This search finds the strain along [0001] under uniaxial stress for which NaLiBrCl (R3m) reaches a volume per atom of 21.948 Å³, with a tolerance of 0.010 Å³. Runs use PBE in VASP. Runs are possible only at -2.25, -1.5, -0.75 and 0 %.

The first run, at 0 %, gives 22.031 Å³.
Stretching a crystal usually gives it more volume. As the value is too high, -0.75 % is the next setting to try. It gives 21.950 Å³.
With this result inside the tolerance, the search ends. It took two runs.